Using PBEsol in VASP, we determine at which biaxial strain in the (001) plane the density of ZrHfO4 (I4_1/a) comes to 8.308 g/cm³, within 0.010 g/cm³. The runs were limited to -1, -0.5, 0, +0.5 and +1 %, and any answer has to be chosen from among these settings.

At 0 %, the starting point, the result is 8.438 g/cm³. Because stretching a crystal usually lowers its density, a result that is too high tells us which side to search on. The next run uses +0.5 % and gives 8.371 g/cm³.

A linear estimate from the last two results puts the target near +0.97 %. We run the closest available setting, +1 %, and obtain 8.305 g/cm³. Since this lies within the tolerance, the search is finished.

All runs discussed so far are collected in the following table, in the order they were made.

```
strain (%)  density (g/cm³)
0                     8.438
0.5                   8.371
1                     8.305
```